I want the biaxial strain in the (001) plane at which the mean nearest-neighbour distance of HfPtGe2 (Pmn2_1) reaches 2.6191 Å, within 0.0004 Å. I calculate it with r2SCAN in VASP 6.6.1. The available settings are -2, -1, 0, +1 and +2 %, and nothing in between.

The first run, at +2 %, gives 2.6257 Å. The value so far is too high. Since stretching a crystal usually moves its atoms apart, I moved to 0 %, which gave 2.6209 Å. The last two points, joined by a straight line, put the target near -0.7 %. Closest available: -1 %. It gives 2.6193 Å. This result is within the tolerance, so no further runs are needed.